Using pressure to adjust the lattice parameter a of Li2S (antifluorite)

The question is this. At which pressure does the lattice parameter a of Li2S (antifluorite) reach 5.6990 Å, within 0.0100 Å? We answer it with calculations using PBE+D2 in ABINIT 10.8.3. Only a fixed set of settings can be run: 0, 1.5, 3 and 6 GPa.

The first run, at 6 GPa, gives 5.4790 Å. Here the result is too low. Since pressure usually shortens the lattice parameters, we can tell where to look rather than guess. The next run uses 3 GPa, and it yields 5.5824 Å. From the last two points, a straight line predicts the target at roughly -0.4 GPa. At 0 GPa, the nearest available setting, we get 5.7023 Å. This meets the target of 5.6990 Å within the tolerance. The search took three runs.